**A target effective electron mass among crystals of four elements**

We look for a crystal among 8 crystals of four elements whose effective electron mass is 0.28 mₑ, to within 0.02 mₑ. Each candidate is calculated in turn, using r2SCAN in the unnamed code.

For each candidate, the band gap is already available from earlier calculations. These values are collected in the following table.

```
candidate   structure  band gap (eV)
MgHgH3F          Amm2           0.60
LiTa2AgO6         R32           2.42
Y2ScInN4         R-3m           1.21
CaBiAsO6         P312           2.20
MgZnHgTe3        P3m1           0.76
Cd5Te2Se2S        R3m           0.52
BaCa3Cl4F4       I4mm           6.13
SrMg2AsP         P4mm           2.03
```

Earlier results indicate a rule for crystals of four elements. Those with a larger band gap mostly show a larger effective electron mass. The search relies on this rule.

The calculation for CaBiAsO6 comes first. It yields 0.45 mₑ. Too high, so we move to a smaller band gap. The candidate is MgZnHgTe3, at 0.76 eV. The calculation yields 0.08 mₑ. The target is estimated at a band gap of about 1.54 eV by a straight line through the last two points, and Y2ScInN4, with 1.21 eV, is the closest remaining choice. It gives 0.43 mₑ. The search ends here without a match. The results so far and the search rule place the wanted crystal at a band gap between 0.76 eV and 1.21 eV. None of the untried candidates has a band gap in that range. The closest result was that of Y2ScInN4, at 0.43 mₑ.